## Searching among crystals of space group Imm2 for a wanted Young's modulus

Among 13 crystals of space group Imm2, I searched for the one whose Young's modulus is 61 GPa, with a tolerance of 9 GPa. I calculated the Young's modulus for each candidate in turn using MACE-MPA-0+D3(BJ) in MACE 0.3.16. For each candidate, the formation energy is known from earlier calculations, as shown in the following table.

```
candidate     formation energy (eV/atom)
Mg3Zn4O7                           −2.11
Al2GaP3                            −0.52
In5SbAs2P2                         −0.14
ScGa2N3                            −0.94
GaIn4As5                           −0.20
LaYAl2O6                           −3.56
Mg4Zn3O7                           −2.34
MgAl2Ga2CdO8                       −2.50
Mg2ZnBe2O5                         −2.52
TaNbN2                             −1.12
BaSc2TiO6                          −3.37
Mg2Zn2SiSnO8                       −2.29
BeHg4Te5                           −0.10
```

For crystals of space group Imm2, earlier results suggest that the Young's modulus is mostly lower when the formation energy is higher. I used this rule to pick candidates.

My first calculation was for Mg2ZnBe2O5, with a result of 162 GPa. Since the result was above the target, I moved to a higher formation energy and tried TaNbN2 (−1.12 eV/atom), which gave 429 GPa. For TaNbN2, the value went in the wrong direction, which shows that the formation energy alone does not decide the result. I kept on with the search. Since the result was above the target, I moved to a higher formation energy and tried BeHg4Te5 (−0.10 eV/atom), which gave 39 GPa. Using the last two results for a linear estimate, I expected the target at a formation energy of about −0.16 eV/atom. Among the remaining crystals, In5SbAs2P2 with −0.14 eV/atom was the nearest, and its result was 57 GPa. This crystal is the one I was looking for, so the search ended there.